### Selecting one of the crystals of three elements by its minimum direct gap

The aim of this search is a minimum direct gap of 1.25 eV within 0.10 eV among 14 crystals of three elements. The minimum direct gap of each candidate was calculated individually with r2SCAN+rVV10 in VASP. The structures used here are those obtained from an earlier relaxation with HSE06+D3.

The following table lists the mean atomic mass of each candidate, which was known before the search.

```
candidate  structure  mean atomic mass (u)
Bi2S2O        P4/nmm                  99.6
As2Te2S         R-3m                  87.4
Al2Si4O11        P-1                  20.1
Mo4Se7S          R3m                  80.7
La2Te2S         R-3m                 113.0
ScSiTe3        P-31m                  91.2
ZrSn3Se8       P-3m1                  89.9
In2TeSe        P-3m1                 109.1
AlIn2Se3          P1                  82.3
HfW2O8         P-3m1                  61.3
C4S3Cl4          P-1                  26.0
MgPSe3           R-3                  58.4
YSiTe3         P-31m                 100.0
H7C11N        P2_1/c                   8.1
```

In earlier results for crystals of three elements, the ones whose mean atomic mass is higher mostly have a minimum direct gap that is smaller. This trend, which I apply only within crystals of three elements, guided the choice. The first candidate is MgPSe3, whose minimum direct gap comes out as 2.49 eV. The value is above the target. Moving to a higher mean atomic mass, I calculated ScSiTe3, whose mean atomic mass is 91.2 u, and found 1.19 eV. That is within the tolerance of the target, and I stopped the search at this crystal.